# Volume per atom of Sc2O3 (R-3c) as a function of share of Sc replaced by Al

This section determines, by rigid-ion Morse calculations in LAMMPS, the share of Sc replaced by Al that brings the volume per atom of Sc2O3 (R-3c) to 8.336 Å³ within 0.200 Å³. Runs can be performed at 0, 25, 50, 75 and 100 %, and at no other setting.

A first calculation at 25 % returns 10.896 Å³.

The value is above the target. To find which way the setting must move, a second run is made at 75 %, which gives 9.216 Å³.

The previous step did not go far enough, so the setting is moved on in the same direction, to 100 %. This gives 8.337 Å³.

The tolerance is met, and no further runs are needed. The search took three runs.

The following table lists each run described above, in the order performed.

| share replaced (%) | volume per atom (Å³) |
|---|---|
| 25 | 10.896 |
| 75 | 9.216 |
| 100 | 8.337 |